# Hf3PbO8 (Immm): reaching a target electronic permittivity by varying the biaxial strain in the (001) plane

Here I looked for the biaxial strain in the (001) plane that gives Hf3PbO8 (Immm) an electronic permittivity of 4.67, allowing a deviation of 0.01. All runs used r2SCAN in the unnamed plane-wave code. One thing to be aware of is that the setting cannot be varied freely. Runs are possible at -3, -2, -1 and 0 % and at no other values.

At 0 %, the starting point, the result is 4.77. Starting at an extreme setting has a useful consequence here: the value was too high, so every remaining candidate lies on the same side. The next run used -1 % and returned 4.71. A straight line through the last two runs reaches the target at about -1.7 %. The nearest setting available is -2 %, which gives 4.66. That is within the tolerance, so the search stops here.

Below are all the runs described above, listed in the order I made them.

| strain (%) | electronic relative permittivity |
|---|---|
| 0 | 4.77 |
| -1 | 4.71 |
| -2 | 4.66 |